For MgCd2Se3 (P3m1), the share of Cd replaced by Zn is sought at which the volume per atom equals 24.47 Å³ to within 0.20 Å³. Each run uses PET-MAD-S 1.6 in UPET. The available settings are limited to 0, 33.3, 66.7, 83.3 and 100 %.

We start at 100 %, which gives 23.89 Å³. With the extreme setting already giving too low a value, only settings in one direction are left to test. Next is 66.7 %, with a result of 25.16 Å³. The last two runs, joined by a straight line, point to about 85 %. At 83.3 %, the nearest available setting, the result is 24.53 Å³. This meets the target of 24.47 Å³ within the tolerance, and no further runs are needed.